Pb4Sb2Te2S5 (R-3m): finding the strain along [1-100] under uniaxial stress that gives the wanted volume per atom

At which strain along [1-100] under uniaxial stress does the volume per atom of Pb4Sb2Te2S5 (R-3m) come to 27.591 Å³, within 0.020 Å³? We run r2SCAN+rVV10 calculations in VASP to find out. At present the workflow accepts just the settings -2.4, -1.6, -0.8 and 0 %.

We begin with a run at 0 %, which gives 27.719 Å³.

The last run leaves the value too high. It is known that stretching a crystal usually gives it more volume. Accordingly, the next run takes −1.6 %, giving 27.559 Å³.

The target lies between the results at −1.6 % and 0 %, so we run −0.8 % next, which lies between them. It gives 27.639 Å³.

Neither −1.6 % nor −0.8 % reaches the tolerance, although 27.591 Å³ lies between their results. The search therefore stops with −1.6 % as the nearest setting, giving 27.559 Å³, and estimates by a straight line that the target falls at about −1.28 %.